# Au (fcc): finding the share of Au replaced by Pt that gives a chosen mean nearest-neighbour distance

Which share of Au replaced by Pt brings the mean nearest-neighbour distance of Au (fcc) to 2.838 Å, within 0.005 Å? Calculations with PBE, carried out in VASP, settle this. Only the settings 0, 25, 50, 75 and 100 % can be computed.

The first run, at 100 %, gives 2.806 Å. With the first run at the edge of the range and its value too low, one side of the range is closed. The next run is at 50 %. Its value is 2.849 Å. The results at 50 % and 100 % bracket the target. A run at 75 %, which lies between them, yields 2.836 Å. This lies within the tolerance. The search ends here.